Among 10 crystals that contain tin, is there one whose mean nearest-neighbour distance comes to 2.10 Å, within 0.04 Å? The mean nearest-neighbour distance of each candidate is worked out in turn, using r2SCAN in VASP. Each candidate comes with a known mean atomic mass, listed here:

```
candidate,structure,mean atomic mass (u)
KSn2Cl5,I4/mcm,56.72
Y2MgAu2Sn,P3m1,119.13
CsLiSn4Cl10,I422,60.57
Ag2HgSnTe4,Pmm2,130.68
CaSnO3,R-3,41.36
SnNF,half-Heusler,50.57
Si3GeSn2N8,Pm,36.17
NaScSn,half-Heusler,62.22
HfSiGeSnO8,Pmmm,43.83
Si2SnO6,C2,30.10
```

The choice is guided by what earlier results show for crystals that contain tin: those with a higher mean atomic mass mostly also have a larger mean nearest-neighbour distance. The first candidate is Ag2HgSnTe4, with a mean nearest-neighbour distance of 2.77 Å. To bring the value down, the next choice has a lower mean atomic mass: NaScSn, at 62.22 u, giving 2.92 Å. Contrary to the rule of thumb, NaScSn takes us further from the target, a reminder that the mean atomic mass is not the whole story. We carry on. Since the value is above the target, a crystal with a lower mean atomic mass comes next. Si2SnO6, whose mean atomic mass is 30.10 u, yields 1.65 Å. A straight line through the last two points suggests a mean atomic mass near 41.48 u. Of those left, CaSnO3 (41.36 u) comes closest, and yields 2.11 Å. This crystal is the one the search set out to find.